Finding the biaxial strain in the (0001) plane that gives La2O3 (P-3m1) the wanted basal-plane lattice thermal conductivity at 300 K

We want to find the biaxial strain in the (0001) plane at which La2O3 (P-3m1) has a basal-plane lattice thermal conductivity at 300 K of 3.3 W/(m K), within 0.1 W/(m K). The runs are done with PBEsol in VASP. Keep in mind that calculations are available only at -2.4, -1.2, 0 and +1.2 %, so the answer has to be one of these settings.

A first run at 0 % gives 4.1 W/(m K).

Too high. To learn which direction helps, we make a second run at +1.2 % and obtain 3.3 W/(m K). This meets the target of 3.3 W/(m K) within the tolerance, so no further runs are needed.